For ZrTiN2 (P4/mmm), we are looking for the biaxial strain in the (100) plane that gives a mean nearest-neighbour distance of 2.208 Å within 0.001 Å. Each run is a PBEsol calculation in Quantum ESPRESSO 7.5. Only 0, +0.75, +1.5 and +2.25 % are open to us as settings for the runs.

Starting from +1.5 %, we get 2.212 Å. So far the result is too high. Since stretching a crystal usually moves its atoms apart, we moved to +0.75 % next, and that gave 2.209 Å. This meets the target of 2.208 Å within the tolerance, and the search is finished.